Task: among 9 crystals that contain barium, find one with a minimum direct gap of 3.144 eV, within 0.050 eV. The minimum direct gap is calculated one candidate at a time with r2SCANh in VASP. Before these calculations, all structures had been relaxed with r2SCAN.

Known in advance, the mean atomic mass of each candidate is listed below:

| candidate | mean atomic mass (u) |
|---|---|
| BaTiSi3O9 (P-6c2) | 29.5 |
| Ba2TiSnO6 (Fm-3m) | 53.7 |
| Ba2HfTiO6 (Fm-3m) | 59.7 |
| BaO (rock salt) | 76.7 |
| Ba2TiSnO6 (P4/mmm) | 53.7 |
| Ba2Bi2O5 (P2_1/c) | 85.8 |
| Ba2HfTiO6 (P4/mmm) | 59.7 |
| BaZrTiSnO6 (P4mm) | 49.1 |
| Ba2CuAg3O4 (C2/m) | 72.6 |

In earlier results on crystals that contain barium, mean atomic masses and minimum direct gaps mostly move in opposite directions: a higher mean atomic mass, a smaller minimum direct gap. That guides the choice. A first run on Ba2Bi2O5 returns a minimum direct gap of 3.000 eV. The last result is below the target, so the search moves to a lower mean atomic mass. BaO, with 76.7 u, gives 3.135 eV. This is the crystal that was looked for.